This section follows a search for the biaxial strain in the (0001) plane that brings the mean nearest-neighbour distance of WS2 (R3m) to 2.4087 Å, with a tolerance of 0.0010 Å, based on vdW-DF-C09 runs in SIESTA. Runs are available at -3.6, -2.4, -1.2 and 0 % and at no other settings, which means the setting in question can only be one of these.

The first run, at 0 %, gives 2.4163 Å. It is known that stretching a crystal usually moves its atoms apart. With the current value too high, this pointed the search toward -2.4 %, and the run there gave 2.4021 Å.

A linear estimate from the last two results places the target near -1.3 %. The closest setting available is -1.2 %, where the value is 2.4089 Å. The result is within the tolerance of the target, which concludes the search.